Question: at which biaxial strain in the (10-10) plane does Ge (P6_3/mmc) reach a volume per atom of 22.477 Å³, to within 0.040 Å³? The answer comes from MACE-MPA-0+D3(BJ) calculations run in MACE 0.3.16. The available runs cover -2.4, -1.6, -0.8 and 0 %, and nothing in between or beyond.

A first calculation at 0 % comes out at 22.982 Å³. The value so far is too high. Since stretching a crystal usually gives it more volume, the next setting to try is -1.6 %, which gives 22.490 Å³. That result is within the tolerance, which ends the search.